### Finding the biaxial strain in the (100) plane that gives VCrO4 (P-42_1m) a chosen strain normal to the plane

At what biaxial strain in the (100) plane does the strain normal to the plane of VCrO4 (P-42_1m) reach 1.4 %, to within 0.3 %? We answer this with calculations using PBE in GPAW 26.7.0. The choice is restricted to -2.4, -1.2, +1.2 and +2.4 %, since these are the only settings at which a run can be made.

The search opens with a run at −2.4 %, which gives 2.9 %. So far the value is too high. Physics gives a clear hint here: a crystal that is stretched in a plane usually gets thinner across it. Following that hint, we move to +1.2 % and obtain −1.5 %. A straight line through the last two runs reaches the target at about −1.2 %. The nearest setting available is −1.2 %, which gives 1.5 %. The search is finished, since this value is close enough to 1.4 %. It took three runs.